We look for the biaxial strain in the (001) plane at which MgZnO2 (P4/mmm) has an electronic permittivity of 4.342. A deviation of up to 0.005 is accepted. Each run is a PBE calculation with VASP. Only the settings 0, +1, +2 and +3 % are available for runs.

The search begins at 0 %, with a result of 4.308. Run one sat at the edge of the available settings. The value it gave was too low. So the search can only move one way from here. Next up is +1 %, which gives 4.341. The result falls within the tolerance. The search is done, with two runs in total.